## Finding the share of Zn replaced by Cd at which ZnO (wurtzite) reaches a set volume per atom

Using HSE06 in the unnamed plane-wave code, runs at several settings of share of Zn replaced by Cd are made until the volume per atom of ZnO (wurtzite) lies within 0.200 Å³ of 11.948 Å³. Only the following settings are available: 0, 33.3, 66.7, 83.3 and 100 %.

To begin, 83.3 % is tried, giving 15.484 Å³. One run cannot tell which way lowers the value, so the next is at 100 %. It gives 16.310 Å³. Next comes 0 %, the available setting nearest to 12 %, where a straight line through the last two runs reaches the target. It gives 11.943 Å³. This is within the tolerance, so the search ends here.